The objective was a Fermi velocity of 2.923 ×10⁵ m/s, within 0.080 ×10⁵ m/s, from one of 13 crystals of space group R-3m that contain nickel. Candidates were calculated one after another in the unnamed plane-wave code with PBEsol.

Values of mean nearest-neighbour distance for all candidates, taken from previous calculations, were as follows.

| candidate | mean nearest-neighbour distance (Å) |
|---|---|
| NiAuO2 | 1.9700 |
| NiIr | 2.5622 |
| NiAgO2 | 1.9695 |
| NaNiO2 | 2.0565 |
| NiMo | 2.6402 |
| AlNi | 2.4817 |
| NiW | 2.6457 |
| NiPt | 2.6024 |
| Ni | 2.4470 |
| AlCoNi2 | 2.4613 |
| NiCuO2 | 1.8431 |
| CoNiS2 | 2.1213 |
| NiPd | 2.5876 |

Earlier results for crystals of space group R-3m that contain nickel showed that those with a larger mean nearest-neighbour distance mostly had a higher Fermi velocity. This trend was used to choose the next candidate.

1. Run one was done for NiAuO2 and gave 2.817 ×10⁵ m/s.
2. Too low. The next candidate, NaNiO2, had a larger mean nearest-neighbour distance (2.0565 Å) and gave 1.369 ×10⁵ m/s.
3. NaNiO2 did not follow the rule of thumb: its result moved away from the target. The mean nearest-neighbour distance alone was therefore not decisive, and further candidates were calculated. Since the value fell short of the target, Ni was chosen for its larger mean nearest-neighbour distance of 2.4470 Å. The result was 2.189 ×10⁵ m/s.
4. With the result too low, the search moved to a larger mean nearest-neighbour distance: NiPt (2.6024 Å), which gave 3.370 ×10⁵ m/s.
5. A straight-line estimate through the two latest results pointed to a mean nearest-neighbour distance near 2.5436 Å. Among the candidates left, NiIr (2.5622 Å) was closest. Its result was 3.465 ×10⁵ m/s.
6. The rule of thumb failed for NiIr, whose result moved further from the target. The mean nearest-neighbour distance was clearly not the only influence, and the search proceeded. With the result too high, the search moved to a smaller mean nearest-neighbour distance: AlCoNi2 (2.4613 Å), which gave 2.961 ×10⁵ m/s.

The requirement was met, and no further crystals were examined.